### Determination of the biaxial strain in the (11-20) plane at which TiSiC2 (P6_3mc) attains a specified maximum zone-centre phonon frequency without LO shift

Calculations with PBE in VASP are used to establish the biaxial strain in the (11-20) plane that gives TiSiC2 (P6_3mc) a maximum zone-centre phonon frequency without LO shift of 798.03 cm⁻¹, to within 3.00 cm⁻¹. Runs are limited to the following settings: -1.6, -0.8, 0, +0.8 and +1.6 %.

A first calculation is made at 0 %, with the result 781.93 cm⁻¹. The value is below the target, and the direction of change is not yet known, so +0.8 % is tried next. It gives 767.14 cm⁻¹. The last two runs, joined by a straight line, put the target at roughly -0.87 %. The run is made at -0.8 %, the nearest available setting, and gives 796.38 cm⁻¹. With this result inside the tolerance, the search is complete after three runs.